## What share of As replaced by Sb brings InAs (zinc blende) to the wanted maximum zone-centre vibration frequency

We look for the share of As replaced by Sb that brings the maximum zone-centre vibration frequency of InAs (zinc blende) to 209 cm⁻¹, allowing a deviation of 2 cm⁻¹. Each run uses PET-OMAD-S in UPET. Calculations can only be carried out at the following settings: 0, 25, 50, 75 and 100 %.

The first run, at 100 %, gives 176 cm⁻¹. Next comes 75 %, which gives 193 cm⁻¹. It is chosen because the first run, made at the extreme setting, gave a value that was too low, so only settings on the opposite side are left to try.

The linear estimate from the last two runs is about 51 %. The closest setting we can use is 50 %, and there the result is 199 cm⁻¹. A linear estimate based on the last two runs gives about 8 %. Running at the nearest setting, 0 %, yields 209 cm⁻¹. That result is close enough to 209 cm⁻¹, and the search stops after four runs.

To close, the runs are gathered in one table, kept in the order in which they were made.

| share replaced (%) | max. vibration at Γ (cm⁻¹) |
|---|---|
| 100 | 176 |
| 75 | 193 |
| 50 | 199 |
| 0 | 209 |